The question is at which shear strain between [1-100] and [11-20] the mean nearest-neighbour distance of HfS2 (CdI2 type) reaches 2.533 Å, within 0.001 Å. I answered it with PBE+D3(BJ) calculations in VASP 6.6.1. I can only run the calculations at 0, +1.12, +2.25 and +3.38 %, so the answer has to come from one of those settings.

My first run was at 0 %, which gives 2.536 Å. With the first run placed at one end of the range of settings and its result too high, all remaining candidates lie on a single side. Among them, +2.25 % comes next, and it gives 2.527 Å. From a linear estimate on the last two runs, the target should be at about +0.8 %. I went with +1.12 %, the nearest option, and it gives 2.531 Å. So the search ends without a match. The neighbours 0 % and +1.12 % straddle 2.533 Å, and neither is close enough. I would report +1.12 %, which gave 2.531 Å, and note that a linear estimate places the target near +0.7 %.